In search of the right biaxial strain in the (010) plane: the in-plane stress of ZrHf2Si3N8 (P1)

Calculations with MACE-MPA-0+D3(BJ), performed in MACE 0.3.16, are used to locate the biaxial strain in the (010) plane at which ZrHf2Si3N8 (P1) has an in-plane stress of 5.34 GPa, within 0.60 GPa. Within this study, a crystal can be computed at -2, -1, +1 and +2 % only.

At +1 %, the starting point, the calculation returns 2.83 GPa. It is well established that more stretching needs more tensile stress. As the current result was too low, the setting +2 % was the sensible next choice, and it returned 5.24 GPa. The value is acceptably close to 5.34 GPa, and no further runs are required.